# A search among crystals of four elements for a given transverse speed of sound

To identify which of 14 crystals of four elements has a transverse speed of sound of 2.265 km/s, within 0.080 km/s, candidates are calculated singly with MACE-MPA-0 in MACE 0.3.16. The volume per atom of each candidate is known from earlier calculations and is listed below.

| candidate | structure | volume per atom (Å³) |
|---|---|---|
| Li2NbFe3O8 | R-3m | 11.58 |
| MgHfFe2Re2 | Pm | 15.50 |
| Ta2VSiC2 | I4mm | 13.12 |
| MnAgPtPb | F-43m | 18.57 |
| Zr3Hf2VN6 | C2 | 11.59 |
| AlGaIn2O6 | Pm | 11.60 |
| AlAgSnTe4 | I-4 | 34.74 |
| Be2Cd4Se3S3 | P3m1 | 23.80 |
| ZrHfSiC | P4/mmm | 16.23 |
| Ti3Ta2WSi2 | Pm | 15.84 |
| LaYRu6B4 | P6/mmm | 13.68 |
| HfGe2SnO8 | I-4 | 10.64 |
| ScNb2InO8 | P2 | 12.35 |
| CrFeCo2N4 | Cm | 9.54 |

In earlier results for crystals of four elements, the transverse speed of sound is mostly lower when the volume per atom is larger. This relation is used to select the next candidate. For AlGaIn2O6, the first candidate, the transverse speed of sound comes out as 3.514 km/s. Since the value exceeds the target, a crystal with a larger volume per atom is chosen next. This is Be2Cd4Se3S3, at 23.80 Å³, which gives 1.927 km/s. From a straight line through the last two results, the target corresponds to a volume per atom of about 21.20 Å³. The nearest candidate left is MnAgPtPb, with 18.57 Å³. It gives 0.892 km/s. The result of MnAgPtPb did not follow the working rule and moved away from the target. Other factors besides the volume per atom are involved, and further candidates are calculated. Since the value falls short of the target, a crystal with a smaller volume per atom is chosen next. This is ScNb2InO8, at 12.35 Å³, which gives 3.332 km/s. Linear estimation from the last two results places the target near a volume per atom of 15.07 Å³. The closest remaining candidate is MgHfFe2Re2, at 15.50 Å³, which gives 2.358 km/s. The linear estimate from the last two results is a volume per atom of about 15.80 Å³. Ti3Ta2WSi2, with 15.84 Å³, is the nearest remaining candidate. Its result is 2.224 km/s. This matches the target within the tolerance, so this crystal is the one sought.